### Finding a wanted ionisation energy among films that contain oxygen

Among 9 films that contain oxygen, we look for an ionisation energy of 5.0 eV, give or take 0.1 eV. The candidates are calculated one after another using PBEsol in VASP 6.6.1.

Here is the mean nearest-neighbour distance of each candidate, as found in earlier calculations.

| candidate | crystal structure | film | mean nearest-neighbour distance (Å) |
|---|---|---|---|
| KGdO2(11-20) | R-3m | 5.2 Å | 2.345 |
| Ba2TaBiO6(010) | C2/m | 12.1 Å | 2.134 |
| ZnO(001) | rock salt | 10.7 Å | 2.124 |
| LaYO3(010) | – | 8 Å, La at the surface | 2.212 |
| LaLuY2O6(010) | Cm | 5.5 Å | 2.153 |
| Si2Ge2AsN3O2(100) | – | 10 Å, As at the surface | 1.749 |
| Mg4ZnO5(110) | I4/m | 9.4 Å | 2.016 |
| La2SO6(001) | C2/c | 7.9 Å | 1.830 |
| BSbO4(100) | I-4 | 7.2 Å | 1.526 |

In earlier results for films that contain oxygen, mean nearest-neighbour distance and ionisation energy mostly move in opposite directions: a larger mean nearest-neighbour distance tends to mean a lower ionisation energy. The first candidate is BSbO4(100), with an ionisation energy of 6.5 eV. With the result above the target, the next choice is Mg4ZnO5(110), which has a larger mean nearest-neighbour distance of 2.016 Å. Its result is 4.8 eV. With the result below the target, the next choice is La2SO6(001), which has a smaller mean nearest-neighbour distance of 1.830 Å. Its result is 5.0 eV. With this result within the tolerance, we have found our crystal after three runs in total.